# Which of the crystals of three elements has the wanted effective electron mass

Problem: find a crystal among 13 crystals of three elements with an effective electron mass of 0.46 mₑ, within 0.01 mₑ. Method: calculate the effective electron mass with r2SCAN+D3(BJ) in VASP, candidate by candidate. All crystal structures had first been relaxed with PBEsol, and the calculations start from these.

For each candidate the band gap is already known from earlier calculations:

```
candidate,band gap (eV)
AlInO3 (Cm),2.39
Al5As3P2 (R3m),1.64
Mg2Zn3O5 (Imm2),2.11
Mg6ZnS7 (R-3m),2.45
AlGa4As5 (I-4),1.29
Al5As4P (R3m),1.73
MgSiO3 (C2/m),5.42
Li2AgCl3 (Immm),3.24
Ga2In3P5 (R3m),1.03
Cd6TeSe5 (R3),1.09
Ge5PbC6 (P3m1),1.19
SiGe5N8 (I-4),2.83
InB3N4 (P-43m),3.88
```

In crystals of three elements, as earlier results show, the effective electron mass is mostly larger where the band gap is larger. This points to which candidate to take.

First, Ge5PbC6 is calculated. The result is 0.40 mₑ. To bring the value up, we pick a crystal whose band gap is larger: Al5As3P2, at 1.64 eV. The result is 0.33 mₑ. The rule of thumb fails for Al5As3P2, whose result moved away from the target. So the band gap is not the whole story. We continue the search. Since the value is too low, we choose Mg6ZnS7, whose band gap is larger, at 2.45 eV. Its result is 0.43 mₑ. The linear estimate from the last two results is a band gap of about 2.69 eV. Of the crystals left, SiGe5N8, at 2.83 eV, is nearest, and it gives 0.26 mₑ. This runs against the rule of thumb: SiGe5N8 takes us further from the target. Other factors besides the band gap play a part, so the search goes on. Since the value is too low, we choose InB3N4, whose band gap is larger, at 3.88 eV. Its result is 0.84 mₑ. From a straight line through the two latest results, we expect the target near a band gap of 3.19 eV. The nearest remaining candidate is Li2AgCl3, with 3.24 eV, which gives 0.46 mₑ. No further crystals need to be checked, since this one is within the tolerance of the target.